**The density of GaInP2 (P-4m2) as a function of biaxial strain in the (001) plane**

Using PET-OMat-S+D3(BJ) in UPET 0.3.1, we search for the biaxial strain in the (001) plane that gives GaInP2 (P-4m2) a density of 4.56 g/cm³, within a tolerance of 0.01 g/cm³. Keep in mind that the runs are limited to -1.5, 0, +1.5 and +3 %.

The first run, at +3 %, gives 4.37 g/cm³.

The current value is too low. From physics, stretching a crystal usually lowers its density, so the search moves on to 0 %. The result is 4.49 g/cm³.

The last two runs, joined by a straight line, point to roughly -1.7 %. We take -1.5 %, the nearest option, which gives 4.56 g/cm³.

This lands close enough to 4.56 g/cm³, and we stop.